Find the thickness of a film with (111) faces for which the minimum direct gap of Mg2C (antifluorite) is 0.82 eV, to within 0.01 eV. The minimum direct gap comes from PBEsol calculations in the unnamed plane-wave code. The available settings are 9.4, 12.5, 15.7 and 18.8 Å. There are no runs at any other setting.

We start at 9.4 Å. That gives 0.61 eV. We started at one end of the settings and landed too low. So the search continues on the only side left, with 12.5 Å, giving 0.74 eV. The last step helped but fell short, so 18.8 Å next. It gives 0.87 eV. The target lies between the results at 12.5 Å and 18.8 Å, so next is 15.7 Å, between the two. It gives 0.82 eV. Inside the tolerance. The search finishes after four runs.